Aim: find the pressure at which ZrSi2GeO8 (P3) has a lattice parameter c of 9.3454 Å, within 0.0060 Å, using PBE in GPAW. Runs are possible only at 0, 2, 4 and 8 GPa.

The search starts at 0 GPa, which gives 9.3759 Å. The current result is too high. This points to 2 GPa, because pressure usually shortens the lattice parameters, and the run at 2 GPa gives 9.3490 Å. That is close enough to the target of 9.3454 Å, and the search stops after two runs.